## InS (C2/m): setting the minimum direct gap by varying the biaxial strain in the (001) plane

A minimum direct gap of 1.357 eV, within 0.010 eV, is targeted for InS (C2/m) by varying the biaxial strain in the (001) plane. All runs were made in VASP with PBE+D3(BJ). Runs can only be performed at the following settings: -1, -0.5, 0, +0.5 and +1 %.

A first calculation was made at 0 %, giving 1.416 eV. Because the value lies above the target and the direction is unknown after one run, a run at -0.5 % followed. It gives 1.481 eV. A straight line through the last two runs reaches the target at about +0.45 %. The nearest available setting is +0.5 %, which gives 1.355 eV. This falls within the tolerance, so the search is complete after three runs.